Using SIESTA 5.4.2 at the LDA level, we searched for the pressure giving WSe2 (P6_3/mmc) a band gap of 0.590 eV, within 0.010 eV. Only 0, 2, 4 and 6 GPa can be used as settings for the runs.

At 0 GPa the result is 0.816 eV. Starting from an extreme setting gave a value above the target. That leaves only the settings on one side, and 2 GPa comes next, at 0.721 eV. A straight line through the last two runs reaches the target at about 4.8 GPa. The nearest available setting is 4 GPa, which gives 0.652 eV. From the last two runs, a linear estimate gives roughly 5.8 GPa. The run at 6 GPa, the closest available, yields 0.593 eV. That is within the tolerance of the target, so the search stops here.

For reference, the table below gives every run in the order it was made.

| pressure (GPa) | band gap (eV) |
|---|---|
| 0 | 0.816 |
| 2 | 0.721 |
| 4 | 0.652 |
| 6 | 0.593 |